Using VASP with PBE, we search for the thickness of a hydrogen-capped film with (001) faces at which the minimum direct gap of Ge (diamond) equals 2.1 eV within 0.1 eV. The set of available settings is limited to 4.3, 7.2, 10.1 and 13 Å.

A first run at 13 Å yields 0.6 eV.

At the extreme setting the value is too low. With no setting further out to try, the search has to continue on the opposite side, and 10.1 Å is the next candidate. Its result is 0.9 eV.

Not far enough yet, so the next run goes further, to 7.2 Å. The result is 1.3 eV.

That moved the value the right way, though not far enough. Going further, to 4.3 Å, gives 2.0 eV.

This result is close enough to the target, so no further runs are needed.

Below is a summary of all the runs, kept in the order in which they were made.

| thickness (Å) | minimum direct gap (eV) |
|---|---|
| 13 | 0.6 |
| 10.1 | 0.9 |
| 7.2 | 1.3 |
| 4.3 | 2.0 |